Matching a target minimum direct gap within a set of crystals that contain oxygen

Among 15 crystals that contain oxygen, we look for a minimum direct gap of 5.715 eV, give or take 0.200 eV. The candidates are calculated one after another using HSE06@PBE in GPAW. The crystal structures were relaxed beforehand with PBE. For every candidate, the mean atomic mass is already known and listed here.

```json
[
  {"candidate": "LiNO3", "structure": "R-3c", "mean atomic mass (u)": 14},
  {"candidate": "SnO2", "structure": "C2/c", "mean atomic mass (u)": 50},
  {"candidate": "ZrSO", "structure": "P4/nmm", "mean atomic mass (u)": 46},
  {"candidate": "Lu2Si2O7", "structure": "C2/m", "mean atomic mass (u)": 47},
  {"candidate": "Al2O3", "structure": "R-3c", "mean atomic mass (u)": 20},
  {"candidate": "NaZnP2HO7", "structure": "P-1", "mean atomic mass (u)": 22},
  {"candidate": "KYZr2O6", "structure": "P4/mmm", "mean atomic mass (u)": 41},
  {"candidate": "Ge3SnO8", "structure": "Cmmm", "mean atomic mass (u)": 39},
  {"candidate": "GePbB2O6", "structure": "R-3", "mean atomic mass (u)": 40},
  {"candidate": "Hg3Cl2O2", "structure": "P2_1/c", "mean atomic mass (u)": 101},
  {"candidate": "Y4ZrHfO10", "structure": "Amm2", "mean atomic mass (u)": 49},
  {"candidate": "Al4CdSnO8", "structure": "F-43m", "mean atomic mass (u)": 33},
  {"candidate": "Li2TaPO6", "structure": "P4/m", "mean atomic mass (u)": 32},
  {"candidate": "CaCO3", "structure": "R-3c", "mean atomic mass (u)": 20},
  {"candidate": "Hf3GeO8", "structure": "Cmmm", "mean atomic mass (u)": 61}
]
```

In earlier results for crystals that contain oxygen, mean atomic mass and minimum direct gap mostly move in opposite directions: a higher mean atomic mass tends to mean a smaller minimum direct gap.

1. The search begins with Hf3GeO8, which gives 4.128 eV.
2. Too low. We move to ZrSO, whose mean atomic mass is lower at 46 u, and get 1.880 eV.
3. With ZrSO, the result went the wrong way, so the mean atomic mass clearly is not the whole story. We keep searching. We need to go up, so we try a lower mean atomic mass: LiNO3 at 14 u, which gives 5.524 eV.

This is close enough, so the search ends with this crystal after three runs.